### Screening crystals of space group P-3m1 for a target maximum zone-centre phonon frequency without LO shift

Which of 13 crystals of space group P-3m1 has a maximum zone-centre phonon frequency without LO shift of 265.8 cm⁻¹, within 20.0 cm⁻¹? The maximum zone-centre phonon frequency without LO shift is calculated for one candidate at a time with PET-OMat-S in UPET. Earlier calculations give the following values of volume per atom for the candidates.

| candidate | volume per atom (Å³) |
|---|---|
| SrZn2Si2 | 22.227 |
| Ni5Te8 | 21.580 |
| Ti4Mo2BN | 13.645 |
| Hf4BS2N | 15.187 |
| YMn2Sb2 | 24.396 |
| MnTl2CoI6 | 37.908 |
| TiMnP2 | 14.515 |
| PdPt2 | 15.460 |
| MgBe2P2 | 14.346 |
| HfTa2N3 | 11.069 |
| Ga3Ag2 | 19.405 |
| Mg2GeSe3 | 21.717 |
| ScAuTe2 | 26.116 |

Among crystals of space group P-3m1, a larger volume per atom has mostly gone with a lower maximum zone-centre phonon frequency without LO shift in earlier results, and the search uses this as a guide.

The search begins with ScAuTe2, which gives 186.9 cm⁻¹. With the value below the target, SrZn2Si2 is tried next for its smaller volume per atom of 22.227 Å³. The result is 269.9 cm⁻¹. The target of 265.8 cm⁻¹ is met within the tolerance by this crystal, and no further candidates are needed.